For Al3AsP2 (C222), which biaxial strain in the (001) plane brings the minimum direct gap to 2.40 eV? We accept a result within 0.01 eV. Calculations are done with GLLB-SC, using GPAW 26.7.0. Before these calculations, the structures had been relaxed with PBEsol. The setting is limited to a fixed set. It can take 0, +0.8, +1.6 and +2.4 %, and nothing in between.

The search begins at 0 %, where the value is 2.54 eV. The first run used the setting at one end of the range, and its value came out too high. Only settings on one side remain, so +0.8 % is next. It gives 2.48 eV. The last two runs define a straight line. It meets the target at roughly +1.87 %. At +1.6 %, the nearest setting, we get 2.40 eV. Close enough. The search stops after three runs.